### Which of the crystals that contain gallium has the wanted band gap?

Which of 12 crystals that contain gallium has a band gap of 0.99 eV, within 0.08 eV? We calculate the band gap for one candidate at a time with PBEsol in Quantum ESPRESSO. Before starting, we gather the mean nearest-neighbour distances of the candidates from earlier calculations, as shown in the table below.

```
candidate     structure  mean nearest-neighbour distance (Å)
Al2GaIn2N5         Imm2                                1.948
ScGaP2O8            P-4                                1.601
Ga2SbAs          Pmn2_1                                2.495
NbVGa2Pb4O12     I4/mmm                                2.066
GaAl3As4             Cm                                2.456
Ga7As6P             R3m                                2.429
GaBSbAs            P3m1                                2.261
Zr2GaRh            Pmmm                                2.857
AlGa3As3P            Cm                                2.407
Ga2InBAs4            Pm                                2.293
Y5GaN6            P-6m2                                2.249
Ga3InC6N12           R3                                1.382
```

To choose the next candidate, we rely on a trend seen in earlier results for crystals that contain gallium: a larger mean nearest-neighbour distance mostly comes with a smaller band gap.

1. We start with Ga2InBAs4, which gives 0.00 eV.
2. The value is too low. NbVGa2Pb4O12 has a smaller mean nearest-neighbour distance, namely 2.066 Å, so it comes next, giving 0.25 eV.
3. A straight line through the last two results puts the target at a mean nearest-neighbour distance of about 1.394 Å. Of the candidates left, Ga3InC6N12 comes nearest (1.382 Å), and it gives 1.90 eV.
4. Drawing a straight line through the last two points, we expect the target at a mean nearest-neighbour distance of roughly 1.759 Å. ScGaP2O8, with 1.601 Å, is nearest among those left. Its result is 5.04 eV.
5. ScGaP2O8 takes us further from the target, which the rule of thumb does not predict. The mean nearest-neighbour distance alone does not decide the outcome, so the search goes on. To bring the result down, we choose Al2GaIn2N5, whose mean nearest-neighbour distance is larger at 1.948 Å. The calculation gives 0.97 eV.

With 0.97 eV, Al2GaIn2N5 meets the target of 0.99 eV, and the search ends after five runs.